Target: an in-plane stress of -0.503 GPa, within 0.100 GPa, for GaIn2SbAs2 (Imm2). Setting varied: biaxial strain in the (001) plane. Method: PBE in VASP. Calculations are available only at -1.5, -0.75, +0.75 and +1.5 %.

Starting at +1.5 %, the value is 1.004 GPa. The current value is too high, and more stretching needs more tensile stress. This points to +0.75 % as the next setting. It gives 0.518 GPa. A straight line through the two latest results meets the target near -0.83 %, so the next run uses -0.75 % and gives -0.546 GPa. The result lies close enough to -0.503 GPa, within the tolerance, and the search is complete.